Calculations with PBE+D3(BJ), performed in the unnamed code, are used to find the biaxial strain in the plane normal to [001] at which Bi2Te3 (tetradymite) has a band gap of 0.38 eV, allowing a deviation of 0.01 eV. Calculations are available only at the settings -1.69, 0, +0.66 and +1.62 %.

The first run, at 0 %, gives 0.26 eV. A second point is needed, as the value is too low but one run cannot show which way to go. At +1.62 %, the result is 0.17 eV. A linear estimate from the last two results places the target near -2.16 %. The closest setting that can be used is -1.69 %, and it yields 0.37 eV. The result falls within the tolerance, which ends the search after three runs.